# Selecting crystals of three elements by longitudinal speed of sound

Which of 11 crystals of three elements has a longitudinal speed of sound of 5.65 km/s, within 0.10 km/s? The longitudinal speed of sound is calculated with SevenNet-0 in SevenNet, one candidate at a time. Earlier calculations provide the volume per atom for all candidates, as shown here.

```json
[
  {"candidate": "Ta3Al3C5", "structure": "P6_3/mmc", "volume per atom (Å³)": 11.48},
  {"candidate": "AlCuSe2", "structure": "Pmn2_1", "volume per atom (Å³)": 22.40},
  {"candidate": "MgPdO2", "structure": "Pmna", "volume per atom (Å³)": 12.53},
  {"candidate": "Si2PbN4", "structure": "I-42d", "volume per atom (Å³)": 12.21},
  {"candidate": "Ta3W2N5", "structure": "P-6m2", "volume per atom (Å³)": 10.67},
  {"candidate": "ZnSiO3", "structure": "R3c", "volume per atom (Å³)": 8.71},
  {"candidate": "GaBiO4", "structure": "P3_121", "volume per atom (Å³)": 16.09},
  {"candidate": "Pb2SeS", "structure": "P4/mmm", "volume per atom (Å³)": 28.57},
  {"candidate": "Al2Se2S", "structure": "Cm", "volume per atom (Å³)": 24.66},
  {"candidate": "CuAgSn2", "structure": "P-3m1", "volume per atom (Å³)": 21.54},
  {"candidate": "V2GeC", "structure": "R3m", "volume per atom (Å³)": 11.98}
]
```

The candidates are crystals of three elements. Earlier results for crystals of three elements indicate that a larger volume per atom mostly comes with a lower longitudinal speed of sound, and this guides which candidate is tried. A first calculation for AlCuSe2 yields 4.25 km/s. The next candidate, GaBiO4, has a smaller volume per atom of 16.09 Å³ and gives 2.13 km/s. GaBiO4 does not follow the rule of thumb, and the volume per atom evidently is not all that matters. The search goes on. The next candidate, Ta3W2N5, has a smaller volume per atom of 10.67 Å³ and gives 5.65 km/s. This crystal is the one sought, and the search ends after three runs.